# A target electronic permittivity among crystals that contain scandium

An electronic permittivity of 7.966, within 0.200, is the target for a search among 11 crystals that contain scandium. Each candidate is calculated in turn with r2SCAN in the unnamed plane-wave code.

Earlier calculations give the band gap of every candidate, as listed in the following table.

```json
[
  {"candidate": "Y2ScAg3O6", "structure": "C2/m", "band gap (eV)": 2.74},
  {"candidate": "Sc3AlInN5", "structure": "Cm", "band gap (eV)": 1.32},
  {"candidate": "ScAl3N4", "structure": "Pm-3m", "band gap (eV)": 2.58},
  {"candidate": "Sr2ScNbO6", "structure": "Fm-3m", "band gap (eV)": 3.27},
  {"candidate": "Sc3Al5N8", "structure": "Pm", "band gap (eV)": 3.80},
  {"candidate": "LuY2ScO6", "structure": "Cm", "band gap (eV)": 4.50},
  {"candidate": "LuScAs2O8", "structure": "I-4m2", "band gap (eV)": 4.67},
  {"candidate": "YSc3AlN5", "structure": "R3m", "band gap (eV)": 0.48},
  {"candidate": "Sc2SiGeO7", "structure": "Cm", "band gap (eV)": 5.04},
  {"candidate": "Y2Sc2Ga2InN7", "structure": "Imm2", "band gap (eV)": 1.50},
  {"candidate": "YScSi2O7", "structure": "C2", "band gap (eV)": 5.29}
]
```

The choice is guided by earlier results for crystals that contain scandium, in which a larger band gap mostly came with a lower electronic permittivity.

1. Calculation of the first candidate, LuScAs2O8, yields 3.643.
2. As the last value lies below the target, Sc3AlInN5, with a smaller band gap of 1.32 eV, follows. It yields 7.953.

A value of 7.953 is obtained for Sc3AlInN5, within the tolerance of the target, and the search is ended.